## Search among crystals that contain lead for a given Debye temperature

Task: find, among 16 crystals that contain lead, a crystal whose Debye temperature is 187 K (tolerance 4 K). Method: PET-OMat-S, program: UPET 0.3.1, one candidate per run.

Known in advance for every candidate: the mean atomic mass.

```
candidate      structure  mean atomic mass (u)
Ge3Pb4C             Amm2                 132.3
GePb3C2           P6_3mc                 119.7
Ga2PbH2            P-3m1                  69.7
Pb4Se3S            Pm-3m                 137.2
La5Pb3Br        P6_3/mcm                 155.1
InFe2Pb             Imm2                 108.4
SrTiBePb2         P4/nmm                 111.8
MgPb2S3            P-3m1                  89.1
CdPbSeS           P4/mmm                 107.7
Sn2Pb2TeSe2S        Pmmm                 121.2
Ru4SiPb3              R3                 131.7
Ru2PbAs2H2O10       C2/m                  42.4
SiSn3Pb2              Cm                 133.1
NbSnPbC             P3m1                 107.7
Si2Ge3Pb            P3m1                  80.2
MgPb3              P-6m2                 161.5
```

Within crystals that contain lead, earlier results show that candidates with a higher mean atomic mass mostly have a lower Debye temperature. The next candidate is chosen accordingly. First candidate: CdPbSeS, with 223 K. Too high, so a higher mean atomic mass is chosen: Sn2Pb2TeSe2S, at 121.2 u. Result: 192 K. The last result is too high, so the next candidate has a higher mean atomic mass: Ru4SiPb3, with 131.7 u. It gives 204 K. The result for Ru4SiPb3 moved away from the target, against the rule of thumb. The mean atomic mass is therefore not all that counts. The search continues. Since the value exceeds the target, we move to a higher mean atomic mass and take Pb4Se3S, whose mean atomic mass is 137.2 u. The result is 188 K. This is the crystal that was looked for. The search took four runs.